### Search for a target elastic constant C33 among crystals that contain phosphorus

Which of 11 crystals that contain phosphorus has an elastic constant C33 of 146.41 GPa, to within 3.00 GPa? The elastic constant C33 is obtained candidate by candidate from PBEsol calculations in the unnamed plane-wave code.

From earlier calculations, the candidates have the following values of volume per atom.

```
candidate   structure  volume per atom (Å³)
GaIn3As2P2      P-4m2                  25.3
Ga4SbAs2P        P3m1                  23.4
Al2In3P5          R3m                  23.3
Al2GaB3P6        P3m1                  15.7
Al5SbAsP3         R3m                  22.5
Ga6Sb2AsP3       P3m1                  23.2
Al6Sb2AsP3       P3m1                  23.5
Ga4SbAsP2       I-42m                  22.6
In6Sb2AsP3       P3m1                  28.8
YSc2InP4       I4/mmm                  20.0
In5As3P2          R3m                  27.0
```

Earlier results for crystals that contain phosphorus show that those with a larger volume per atom mostly have a lower elastic constant C33. This trend guides the choice of candidates.

1. For the first candidate, YSc2InP4, the calculation gives 181.93 GPa.
2. A result above the target calls for a crystal with a larger volume per atom. The next candidate, Al5SbAsP3 (22.5 Å³), gives 147.43 GPa.

With its result inside the tolerance, this crystal is the one sought, and no further candidates are examined.